# Mo2Se3S (single layer): solving for the strain along a shortest lattice vector under uniaxial stress at a given band gap

Target: a band gap of 1.525 eV for Mo2Se3S (single layer), give or take 0.005 eV. The setting to find is the strain along a shortest lattice vector under uniaxial stress. Calculations are done with LDA in CP2K. The available settings are 0, +0.8, +1.6 and +3.2 %. There are no runs at any other setting.

First run, at +1.6 %: 1.595 eV. +3.2 % next, since the result is too high and a single run shows no direction. It gives 1.528 eV. Inside the tolerance. The search finishes after two runs.